## Finding the share of Rh replaced by Pt that gives AlRh (CsCl type) the wanted lattice parameter a

We look for the share of Rh replaced by Pt that gives AlRh (CsCl type) a lattice parameter a of 2.981 Å, within 0.001 Å. Each run is a PET-MAD-S 1.6 calculation in UPET 0.3.1. Only the settings 0, 6.25, 12.5 and 25 % can be used for the runs.

First we calculate at 12.5 %. This gives 2.992 Å. Too high. With only one run, the direction is unknown. So we try 0 % next and get 2.981 Å. This lies within the tolerance. The search took two runs.